### Finding the uniaxial strain along z at which GaN (wurtzite) reaches a given band gap

To find the uniaxial strain along z that gives GaN (wurtzite) a band gap of 1.82 eV within 0.01 eV, I ran PBE calculations in the unnamed code. Settings other than -3, -2.4, -1.8, -1.2, -0.6 and 0 % cannot be run.

The first setting is 0 %. The result is 1.71 eV. With the first run at the limit of the range giving a value that was too low, every remaining setting lies on one side of it. Next in line was -0.6 %, which gave 1.77 eV. A linear estimate through the last two runs gives about -1.10 %. -1.2 % is the nearest setting there, with 1.80 eV. The last two runs give a linear estimate of about -1.60 %. The next run is at -1.8 %, the nearest setting, and gives 1.82 eV. This meets the target of 1.82 eV within the tolerance, and the search stops after four runs.